The target is an elastic constant C33 of 192.73 GPa, within 20.00 GPa. There are 10 crystals of space group P3m1 that contain carbon to choose from. Candidates are calculated one by one, using MACE-MPA-0 in MACE.

Earlier calculations give the formation energy of each candidate. The table lists them.

```json
[
  {"candidate": "NbCrCN", "formation energy (eV/atom)": -0.3604},
  {"candidate": "Si3Sn2C3", "formation energy (eV/atom)": 0.4847},
  {"candidate": "HfMoC", "formation energy (eV/atom)": -0.4487},
  {"candidate": "TaCr4CN4", "formation energy (eV/atom)": -0.4095},
  {"candidate": "Si7C5", "formation energy (eV/atom)": 0.0910},
  {"candidate": "Hf2Si3C5", "formation energy (eV/atom)": -0.1281},
  {"candidate": "Si11C", "formation energy (eV/atom)": 0.1531},
  {"candidate": "Ti2TaSiC2", "formation energy (eV/atom)": -0.8041},
  {"candidate": "Ta3W3C4", "formation energy (eV/atom)": -0.2565},
  {"candidate": "Nb6WC2N5", "formation energy (eV/atom)": -0.6859}
]
```

For crystals of space group P3m1 that contain carbon, earlier results link two properties. When the formation energy is higher, the elastic constant C33 is mostly lower. The search follows this trend. TaCr4CN4 is calculated first. The result is 572.42 GPa. The result is above the target. A crystal with a higher formation energy is needed. Si3Sn2C3 has a formation energy of 0.4847 eV/atom, and it gives 182.96 GPa. This is the crystal we were looking for.